### Finding the pressure at which Ta2Co3Mo3 (Amm2) reaches a given lattice parameter b

At what pressure does the lattice parameter b of Ta2Co3Mo3 (Amm2) reach 5.1981 Å, to within 0.0030 Å? We answer this with calculations using PBE in SIESTA. Runs are available only at 0, 2.5, 5, 7.5 and 10 GPa, and no intermediate settings may be used.

We begin at 10 GPa and obtain 5.1695 Å. At this stage the value is too low. It is known that pressure usually shortens the lattice parameters, and so the setting 7.5 GPa should bring the value closer to the target. The run gives 5.1828 Å. A straight line through the last two runs reaches the target at about 4.6 GPa. The nearest available setting is 5 GPa, and it gives 5.1967 Å. Since this is close enough to the target of 5.1981 Å, no further runs are needed.

The table below lists all the runs described above, in the order in which they were made.

| pressure (GPa) | b (Å) |
|---|---|
| 10 | 5.1695 |
| 7.5 | 5.1828 |
| 5 | 5.1967 |